Runs with HSE06+D3 in VASP are used to locate the pressure at which the density of Kr (fcc) equals 4.2 g/cm³, within 0.1 g/cm³. Runs can be set up at 0, 2, 4, 6 and 8 GPa. Intermediate settings are not possible.

The first calculation, at 6 GPa, yields 4.5 g/cm³. Current value: too high. Since pressure raises the density, the next setting is 2 GPa. Result: 3.7 g/cm³. A linear estimate gives about 4.5 GPa. Run at 4 GPa, nearest possible: 4.2 g/cm³. The target was 4.2 g/cm³, and this result is within tolerance. Done.